The aim is to find which of 10 crystals of three elements has an effective electron mass of 0.429 mₑ, within 0.010 mₑ. The effective electron mass is calculated for one candidate at a time with PBE in GPAW 26.7.0. Geometries come from a prior relaxation with PBEsol. The minimum direct gap of each candidate is known from earlier calculations and is listed below.

| candidate | structure | minimum direct gap (eV) |
|---|---|---|
| GaHO2 | Pmn2_1 | 3.46 |
| Cd3SeS2 | P31m | 0.95 |
| Hf2Se3S | C2 | 1.99 |
| MgZnSe2 | P3m1 | 1.67 |
| CaZnSe2 | P3m1 | 1.47 |
| SiSnC2 | P3m1 | 1.98 |
| MgCdSe2 | P3m1 | 1.39 |
| Na3AgS2 | Ibam | 2.62 |
| Ge3PbS4 | Cm | 1.11 |
| AlBN2 | R3m | 3.96 |

To steer the search, the trend from earlier results for crystals of three elements is used. Where the minimum direct gap is larger, the effective electron mass is mostly larger as well.

The first candidate is CaZnSe2, with an effective electron mass of 0.146 mₑ. Below target. Next is Na3AgS2, chosen for its larger minimum direct gap (2.62 eV), with the result 0.397 mₑ. Since the value is below the target, a crystal with a larger minimum direct gap is chosen next. This is GaHO2 (3.46 eV), which gives 0.290 mₑ. For GaHO2, the result departs from the rule of thumb and moves away from the target. Factors besides minimum direct gap play a role here. The search proceeds. Since the value is below the target, a crystal with a larger minimum direct gap is chosen next. This is AlBN2 (3.96 eV), which gives 0.428 mₑ. This crystal is the one that was looked for, and the search ends here.